SiSnC2 (P-4m2): finding the biaxial strain in the (110) plane that gives a target strain normal to the plane

To find the biaxial strain in the (110) plane at which SiSnC2 (P-4m2) has a strain normal to the plane of 1.314 %, within 0.200 %, a series of PBEsol calculations was run in GPAW. Only the settings -3, -1.5, +1.5 and +3 % were available for the runs.

A first calculation at +1.5 % returns -1.270 %. At this point the result is too low. It is known that a crystal that is stretched in a plane usually gets thinner across it. This points the search toward -3 %, where the value is 2.408 %. A linear estimate from the last two results places the target near -1.7 %, so the next run is at -1.5 %, the closest available setting. It yields 1.225 %. The result lies within the tolerance, and the search is complete after three runs.